Finding a crystal with a target elastic constant C13 among crystals that contain magnesium

Which of 11 crystals that contain magnesium has an elastic constant C13 of 25 GPa, within 4 GPa? We calculate the elastic constant C13 of one candidate at a time with PBEsol in the unnamed plane-wave code.

Each candidate's formation energy comes from earlier calculations and appears in the table below.

```
candidate   structure  formation energy (eV/atom)
Ba2MgS3         P-3m1                      -1.831
Mg2GeSnAs4        I-4                      -0.248
Mg3In2           R-3m                      -0.028
MgZnCd2Te4        I-4                      -0.491
MgGaInS4          R3m                      -0.789
MgGeBiN          P3m1                      -0.053
Mg4Si3SnN8       P3m1                      -0.774
SrMgSi          P-6m2                      -0.265
BaMgAl3         I-4m2                      -0.201
MgZrAl2O6      P4/mmm                      -2.750
MgZn3O4        P4/mmm                      -1.713
```

For crystals that contain magnesium, earlier results link the two properties in opposite directions: where the formation energy is higher, the elastic constant C13 is mostly lower. That pattern steers the search.

1. First up is MgZnCd2Te4, yielding 36 GPa.
2. Too high. We turn to Mg2GeSnAs4, whose formation energy is higher at -0.248 eV/atom, and obtain 45 GPa.
3. Against expectation, Mg2GeSnAs4 takes the result further from the target. The formation energy clearly does not settle everything, and the search goes on. To bring the value down, we try MgGeBiN, with a formation energy of -0.053 eV/atom, which is higher. It returns 35 GPa.
4. To bring the value down, we try Mg3In2, with a formation energy of -0.028 eV/atom, which is higher. It returns 28 GPa.

With that, the search finds its crystal and ends.